Which of 9 crystals that contain bromine has a volume per atom of 19.2 Å³, within 1.0 Å³? The volume per atom is calculated for one candidate at a time with PBEsol in the unnamed plane-wave code. Already available for all candidates is the mean atomic mass, listed here:

| candidate | structure | mean atomic mass (u) |
|---|---|---|
| LiAuBr2 | R-3m | 90.9 |
| RbBr | CsCl type | 82.7 |
| RbBr | Cm | 82.7 |
| Cs2IBr | R-3m | 118.2 |
| ZnBrF | R3m | 54.8 |
| CsBr | rock salt | 106.4 |
| MnBr2 | CdI2 type | 71.6 |
| H2CBr2 | C2/c | 34.8 |
| Ce3CoBr3 | Pm-3m | 102.7 |

Earlier results for crystals that contain bromine show that those with a higher mean atomic mass mostly have a larger volume per atom. This guides the choice of the next candidate.

First, LiAuBr2 is calculated. Its volume per atom is 21.8 Å³. That is too high, so a crystal with a lower mean atomic mass comes next: RbBr (CsCl type), whose mean atomic mass is 82.7 u. It gives 33.7 Å³. Contrary to the rule of thumb, RbBr (CsCl type) took the value further from the target. The mean atomic mass is evidently not the only factor, and the search goes on. Since the value is too high, the search turns to a lower mean atomic mass, choosing ZnBrF (54.8 u). It gives 18.5 Å³. That matches the target of 19.2 Å³, and the search stops with this crystal.